Which of the crystals that contain germanium has the wanted volume per atom?

Here it is shown how one of 12 crystals that contain germanium can be found with a volume per atom within 0.80 Å³ of 10.26 Å³. Each calculation is made with PBE+D3(BJ) in CP2K and covers a single candidate. For all candidates, the mean atomic mass is known in advance. It is given in the table below.

| candidate | structure | mean atomic mass (u) |
|---|---|---|
| Si2Ge3Sn3 | Pmm2 | 78.77 |
| Sr4GeBr4 | P-43m | 82.53 |
| SiGe3Sn2 | Cm | 80.57 |
| Ca12Si3GeO4 | Pmm2 | 35.09 |
| GeO2 | C222_1 | 34.88 |
| Li2GePbTe4 | I-4 | 100.51 |
| Ge3Sn | R3m | 84.15 |
| GeSn5N8 | Pm | 55.59 |
| Si5GeC6 | P31m | 23.76 |
| NaZn2Ge2 | I4/mmm | 59.80 |
| MgGeO2 | P2_1/m | 32.23 |
| GeSn3 | P3m1 | 107.19 |

From earlier results it is known that, for crystals that contain germanium, the volume per atom is mostly larger when the mean atomic mass is higher. This rule, which is limited to crystals that contain germanium, is followed here. The search is started with NaZn2Ge2. Its volume per atom comes out as 19.01 Å³. The value is too high. The next candidate is therefore MgGeO2, whose mean atomic mass of 32.23 u is lower, and 13.82 Å³ is found for it. This result is too high, so a crystal with a lower mean atomic mass is chosen next: Si5GeC6, whose mean atomic mass is 23.76 u. It gives 10.55 Å³. With this crystal the target is reached, so no further candidates need to be calculated.